Search among crystals of space group R-3m for a given net spin moment per atom

Task: among 8 crystals of space group R-3m, find one with a net spin moment per atom of 1.85 μB (tolerance 0.06 μB). Method: TPSS, in VASP, one candidate per run. Before these calculations, the structures had been relaxed with PBE.

For each candidate, the density of states near the Fermi level is already available from earlier calculations:

```json
[
  {"candidate": "Mn2CdFe4Pb", "DOS within 0.2 eV of the Fermi level (states/eV per atom)": 1.14},
  {"candidate": "Mn2CdFe4Ge", "DOS within 0.2 eV of the Fermi level (states/eV per atom)": 1.25},
  {"candidate": "TaVGe2", "DOS within 0.2 eV of the Fermi level (states/eV per atom)": 1.04},
  {"candidate": "Mn2GaAg4Si", "DOS within 0.2 eV of the Fermi level (states/eV per atom)": 0.32},
  {"candidate": "PrCuO2", "DOS within 0.2 eV of the Fermi level (states/eV per atom)": 1.11},
  {"candidate": "MgCuO2", "DOS within 0.2 eV of the Fermi level (states/eV per atom)": 0.80},
  {"candidate": "CoAg3", "DOS within 0.2 eV of the Fermi level (states/eV per atom)": 0.59},
  {"candidate": "Mn2CdFe4Sn", "DOS within 0.2 eV of the Fermi level (states/eV per atom)": 1.19}
]
```

Among crystals of space group R-3m, a higher density of states near the Fermi level has mostly gone with a larger net spin moment per atom in earlier results. The choice of candidate follows this trend.

1. First candidate: CoAg3, with a net spin moment per atom of 0.46 μB.
2. Too low, so a crystal with a higher density of states near the Fermi level is next: Mn2CdFe4Sn, with density of states near the Fermi level 1.19 states/eV per atom. It gives 1.83 μB.

This crystal is the one sought, and the search ends.